The question addressed here is at which pressure the volume per atom of ScAlO3 (R3c) equals 9.72 Å³ to within 0.02 Å³. Calculations with rigid-ion Morse in LAMMPS 22 Jul 2025 are used to answer it. The available runs are restricted to the settings 0, 2.5, 5 and 7.5 GPa.

The search starts at 0 GPa, where the result is 10.04 Å³.

It is known that pressure lowers the volume per atom. With the present value too high, the appropriate next setting is 5 GPa, and it gives 9.82 Å³.

Drawing a straight line through the two most recent results gives about 7.3 GPa for the target. The run at 7.5 GPa, the nearest available setting, gives 9.71 Å³.

This lies within the tolerance, and the search is complete after three runs.

All calculations are collected in the following table, in order of execution.

| pressure (GPa) | volume per atom (Å³) |
|---|---|
| 0 | 10.04 |
| 5 | 9.82 |
| 7.5 | 9.71 |